Search among crystals of space group C2/m that contain carbon for a target formation energy

Among 12 crystals of space group C2/m that contain carbon, one with a formation energy of -0.968 eV/atom, within 0.020 eV/atom, is sought. The formation energy is calculated for one candidate after another with PBE in GPAW 26.7.0.

Values of the mean nearest-neighbour distance, obtained in earlier calculations, are given for each candidate in the following table.

| candidate | mean nearest-neighbour distance (Å) |
|---|---|
| Ca4CSI2 | 2.768 |
| TaNb3C2N2 | 2.199 |
| HfTa2C3 | 2.252 |
| TaWC | 2.143 |
| Si3GeC | 2.064 |
| HfTiC2 | 2.223 |
| ZrTa2C3 | 2.252 |
| HfV2C3 | 2.128 |
| HfNb2C3 | 2.255 |
| Ta3Nb2C5 | 2.231 |
| Zr2Hf3C5 | 2.333 |
| HfTa4NbC4 | 2.197 |

It is known from earlier results for crystals of space group C2/m that contain carbon that the formation energy is mostly lower when the mean nearest-neighbour distance is larger. The search is directed accordingly.

1. The first candidate is Si3GeC, for which a formation energy of 0.296 eV/atom is obtained.
2. Since the target has been exceeded, Zr2Hf3C5 is chosen for its larger mean nearest-neighbour distance of 2.333 Å, and it gives -0.968 eV/atom.

This crystal is therefore the one sought, and the search is ended.